The maximum gap near the Fermi level of 11 point defects in crystals that contain sulfur is computed candidate by candidate at the PBE+D3 level in CP2K 2026.2 until a value of 1.983 eV within 0.030 eV is obtained.

Below, the candidates are given with the distance to the site's neighbours known from earlier calculations.

| candidate | crystal structure | defect | mean distance to neighbours (Å) |
|---|---|---|---|
| K2SnAs2S6 | P-3 | 16.7% Cl | 2.85 |
| Ge2SeS3 | – | As-doped, sheet, cell of 36 atoms | 2.70 |
| ZnS | zinc blende | 25% P | 2.31 |
| Sn2SeS3 | C2/m | 8.33% As | 2.76 |
| Bi2Sb2Se3S3 | Pm | 8.33% P | 2.70 |
| HgS | P3_221 | Tl-doped, cell of 24 atoms | 2.77 |
| GaInS2 | R3m | Zn-doped, cell of 28 atoms | 2.45 |
| Sb2S3 | R-3m | Cl-doped, −0.5% biaxial strain in the (0001) plane, cell of 35 atoms | 3.03 |
| Sb2Te2S | P1 | Bi-doped, cell of 30 atoms | 2.84 |
| CuBS2 | I-42d | Ge-doped, cell of 32 atoms | 2.36 |
| Cu3AsS4 | Pmn2_1 | Cl-doped, cell of 32 atoms | 2.49 |

Candidates are selected on the basis that, for point defects in crystals that contain sulfur, earlier results mostly link a larger distance to the site's neighbours with a smaller maximum gap near the Fermi level.

A value of 0.256 eV is obtained for Tl-doped HgS, the first candidate.

A smaller distance to the site's neighbours is sought next because the value is too low, and Ge-doped CuBS2, with a distance to the site's neighbours of 2.36 Å, gives 0.847 eV.

The value falls short of the target, so a candidate with a smaller distance to the site's neighbours is chosen. For ZnS with 25% P (2.31 Å), 1.992 eV is obtained.

With this value, the target of 1.983 eV is reached, and this crystal was taken as the answer after three runs.